The question is which biaxial strain in the (010) plane gives AlGa2InP4 (Cm) a density of 3.95 g/cm³, within 0.01 g/cm³. It was answered by calculations with PET-MAD-S 1.6 in UPET 0.3.1. Bear in mind that we can only look at -2, -1, 0, +1 and +2 %, since those are the settings for which runs can be done here.

The search begins at 0 %, which gives 3.90 g/cm³.
The value so far is too low. Since stretching a crystal usually lowers its density, the next setting to try is -1 %, which gives 3.95 g/cm³.
That meets the target within the tolerance, which ends the search after two runs.